Among 11 sheets that contain hafnium, one with an ionisation energy of 6.367 eV, within 0.040 eV, is sought. Calculations use optB88-vdW in CP2K, one candidate per run. Before the calculations, each structure was relaxed with PBE+D3(BJ).

Earlier calculations give the band gap for each candidate:

| candidate | form | band gap (eV) |
|---|---|---|
| ZrHf3Se8 | 2 layers | 0.44 |
| ZrHf2S6 | 2 layers | 1.12 |
| HfTiS4 | 2 layers | 0.36 |
| ZrHf3N4Cl4 | 2 layers | 2.16 |
| ZrHfS4 | single layer | 1.16 |
| ZrHfN2Cl2 | single layer | 2.11 |
| HfSn2Se6 | 2 layers | 0.30 |
| ZrHfSn2S8 | single layer | 1.33 |
| HfBrN | single layer | 2.31 |
| Hf3SeS5 | 2 layers | 0.98 |
| Hf2Se3S | 2 layers | 0.63 |

For sheets that contain hafnium, earlier results link a larger band gap to a higher ionisation energy in most cases. This trend guides which candidate comes next.

1. Candidate one, ZrHf3N4Cl4, yields 6.932 eV.
2. To bring the value down, ZrHfS4 (band gap 1.16 eV, so smaller) is tried: 6.778 eV.
3. The result is above target. Next is ZrHf3Se8, with a smaller band gap of 0.44 eV, giving 5.739 eV.
4. Linear estimate: band gap near 0.88 eV. The nearest remaining candidate, Hf3SeS5 at 0.98 eV, gives 6.332 eV.

With this result inside the tolerance, this crystal is the answer. The search ends.